### Screening of crystals of space group P3m1 for a target Debye temperature

The aim was to identify, among 11 crystals of space group P3m1, a crystal whose Debye temperature equals 254.45 K to within 10.00 K. Calculations at the PET-OMAD-S level were run with UPET for one candidate at a time. The table below gives the volume per atom of each candidate, as obtained in earlier calculations.

| candidate | volume per atom (Å³) |
|---|---|
| Zn2CdO3 | 13.093 |
| Si3Ge9Sn4 | 24.986 |
| Ge11Sn | 23.746 |
| AlGa2Sb3 | 28.703 |
| AlGaSbAs | 25.608 |
| TiNb2CN2 | 10.318 |
| GaAgTeSe | 22.062 |
| Bi8Se3S | 29.737 |
| Ga2CS | 15.809 |
| Ga2BP3 | 17.075 |
| HfTaNb2C2 | 14.255 |

In earlier results for crystals of space group P3m1, candidates with a larger volume per atom mostly showed a lower Debye temperature. The search is directed accordingly.

The search was started with AlGaSbAs. Its Debye temperature was found to be 276.21 K.

Since the last result was too high, a candidate with a larger volume per atom was taken. For AlGa2Sb3 (28.703 Å³), 249.32 K was obtained.

The target of 254.45 K is thus met within the tolerance, and the search is concluded after two runs.